Thickness of a film with (11-20) faces as a route to a target minimum direct gap in GaAlAs2 (R3m)

Calculations with MS2 in GPAW are used to find the thickness of a film with (11-20) faces at which GaAlAs2 (R3m) has a minimum direct gap of 1.621 eV. A deviation of up to 0.030 eV is accepted. Relaxation of the structures was done earlier, using PBEsol. Only 4, 8, 12.1 and 16.1 Å are possible as settings for the runs.

The first setting is 4 Å, and it gives 2.164 eV.

The result of the first run, taken at an end of the available settings, is too high. This leaves the settings on one side only. With 12.1 Å, the calculation gives 1.623 eV.

This is within the tolerance. The search is complete.